The search is for a crystal among 8 crystals of space group P6_3/mmc whose minimum direct gap is 0.699 eV within 0.050 eV. Calculations with LDA in SIESTA are done for one candidate at a time. Earlier calculations provide mean nearest-neighbour distance for all candidates, as summarised below.

```json
[
  {"candidate": "NaYO2", "mean nearest-neighbour distance (Å)": 2.14},
  {"candidate": "AgBiO2", "mean nearest-neighbour distance (Å)": 2.11},
  {"candidate": "WS2", "mean nearest-neighbour distance (Å)": 2.39},
  {"candidate": "InS", "mean nearest-neighbour distance (Å)": 2.52},
  {"candidate": "ScN", "mean nearest-neighbour distance (Å)": 2.12},
  {"candidate": "GaCuO2", "mean nearest-neighbour distance (Å)": 1.86},
  {"candidate": "CO2", "mean nearest-neighbour distance (Å)": 1.36},
  {"candidate": "Na3Sb", "mean nearest-neighbour distance (Å)": 3.05}
]
```

Since earlier results for crystals of space group P6_3/mmc show that a smaller minimum direct gap is mostly found together with a larger mean nearest-neighbour distance, the candidates were chosen accordingly.

Starting with NaYO2, a value of 1.983 eV is found. To bring the result down, InS was tried, having a larger mean nearest-neighbour distance of 2.52 Å. It gives 0.722 eV. The result lies within tolerance, so this is the crystal being searched for.